A search among crystals of space group R3m that contain selenium for a specified formation energy

Which of 15 crystals of space group R3m that contain selenium has a formation energy of -0.24 eV/atom, within 0.04 eV/atom? The formation energy is calculated for one candidate at a time with PBEsol in Quantum ESPRESSO. The candidates and their mean atomic mass, which is already known, are given below.

| candidate | mean atomic mass (u) |
|---|---|
| BaHfSe2 | 118.4 |
| Sn4SeSO6 | 56.8 |
| Mg6CdTe4Se3 | 71.8 |
| Cd4Hg4Te3Se4S | 123.9 |
| HgPb3Se4 | 142.3 |
| AlHgAsSe | 95.4 |
| BeHg4Te4Se | 140.1 |
| MgZnSe2 | 61.9 |
| Zn3HgTe3Se | 107.3 |
| GePb4TeSe4 | 134.5 |
| Mg7Se3S4 | 38.2 |
| ZnHg4Te4Se | 145.7 |
| Mg4Hg4Se3S5 | 81.0 |
| Mg4HgSe2S3 | 55.2 |
| SnPb4TeSe4 | 139.1 |

In earlier results for crystals of space group R3m that contain selenium, the mean atomic mass and the formation energy mostly rise together, so that a higher mean atomic mass tends to accompany a higher formation energy. This informs the choice of candidate.

The first result, for MgZnSe2, is -0.92 eV/atom. The last value being too low, BaHfSe2 follows, with a higher mean atomic mass of 118.4 u. It returns -0.96 eV/atom. Against expectation, BaHfSe2 gives a value further from the target. Mean atomic mass evidently does not decide the outcome alone, and the search proceeds. Being too low, the last result points to a higher mean atomic mass. ZnHg4Te4Se, with 145.7 u, is calculated next and gives -0.17 eV/atom. From the last two results, a straight line indicates a mean atomic mass of roughly 143.3 u. HgPb3Se4, whose mean atomic mass of 142.3 u is nearest among those left, gives -0.26 eV/atom. With this result inside the tolerance, the crystal is identified and the search stops.